## Selection of a crystal from films that contain hafnium for a set ionisation energy

Among 10 films that contain hafnium, a crystal with an ionisation energy of 7.98 eV, to within 0.20 eV, was sought. Candidates were calculated one after another with r2SCAN+rVV10, using VASP 6.6.1. The crystal structures had been relaxed beforehand with PBEsol. For each candidate, the band gap obtained in earlier calculations is listed in the table that follows.

| candidate | crystal structure | film | band gap (eV) |
|---|---|---|---|
| BaHfN2(11-20) | R3m | 9.1 Å | 0.608 |
| BaLaScHfO6(001) | – | 9 Å, Sc at the surface | 4.093 |
| BaLaYHfO6(001) | – | 9 Å, Y at the surface | 3.740 |
| HfSiO4(110) | I4_1/amd | 11.6 Å | 5.120 |
| Zr3Hf3Se4O8(001) | – | 8 Å, Se at the surface | 1.893 |
| ZrHfO4(010) | P2_1/m | 7.1 Å | 4.007 |
| HfSO(001) | P2_13 | 11.3 Å | 2.476 |
| BaHfS3(11-20) | P3m1 | 8.9 Å | 2.050 |
| BaLa2HfO6(001) | – | 9 Å, La at the surface | 3.355 |
| HfO2(001) | P2_1/c | 10.3 Å | 4.231 |

The choice of candidates was guided by earlier results for films that contain hafnium, in which the ionisation energy was mostly higher where the band gap was larger. Starting with BaHfS3(11-20), the calculation gave 4.44 eV. The value lay below the target, so the search moved to a larger band gap. For HfSiO4(110), with 5.120 eV, the calculation gave 8.29 eV. As the value exceeded the target, the next candidate was HfO2(001), whose band gap was smaller at 4.231 eV. The result was 7.44 eV. The search ended without a match. The results so far, together with the rule that guided the search, placed the band gap of the wanted crystal between 4.231 eV and 5.120 eV, but none of the untried candidates had a band gap in that range. The closest result was that of HfSiO4(110), at 8.29 eV.